I looked for a crystal with a volume per atom of 10.38 Å³, within 0.20 Å³, among 10 crystals of space group P4/mmm that contain oxygen, working through them one at a time with SevenNet-l3i5 in SevenNet. The table below lists the mean atomic mass of each candidate, which was already known.

| candidate | mean atomic mass (u) |
|---|---|
| Ba3Hf2TaO9 | 73 |
| Zr3SiO8 | 36 |
| Sr2NbGaO6 | 43 |
| Sr2NbInO6 | 48 |
| NbO2F | 36 |
| ZrGeO4 | 38 |
| La2AlRuO6 | 50 |
| KZr2BiO6 | 53 |
| CaRuSeO2 | 50 |
| MgFeO2 | 28 |

In earlier results for crystals of space group P4/mmm that contain oxygen, the ones with a higher mean atomic mass mostly have a larger volume per atom too, so I picked candidates with that in mind. My first choice was La2AlRuO6, and its volume per atom turned out to be 11.92 Å³. To bring the value down, the next candidate needed a lower mean atomic mass, so I took Sr2NbGaO6 (43 u), which gave 12.98 Å³. Contrary to the rule of thumb, Sr2NbGaO6 took the value further from the target, which shows that the mean atomic mass does not decide everything. The search went on nonetheless. Being too high, the result pointed to a crystal with a lower mean atomic mass. That was MgFeO2, at 28 u, with a result of 9.86 Å³. Being too low, the result pointed to a crystal with a higher mean atomic mass. That was Zr3SiO8, at 36 u, with a result of 10.51 Å³. This is therefore the crystal the search was meant to find, reached after four runs.